**Dependence of the minimum direct gap of Si2N2O (Cmc2_1) on thickness of a film with (110) faces**

The aim was to find the thickness of a film with (110) faces that brings the minimum direct gap of Si2N2O (Cmc2_1) to 3.56 eV, within 0.02 eV. The calculations used PBE+D4 in VASP. The geometries come from an earlier relaxation with PBEsol. Calculations are available only at 4.7, 9.4, 14.1 and 18.8 Å.

The starting point was 18.8 Å, which gave 3.94 eV.
The search began at an extreme setting. That run gave a value above the target. All remaining candidates therefore lie on one side. The next run, at 9.4 Å, gives 3.85 eV.
A further step in the same direction, to 4.7 Å, gave 3.56 eV.
This meets the tolerance. In total, the search required three runs.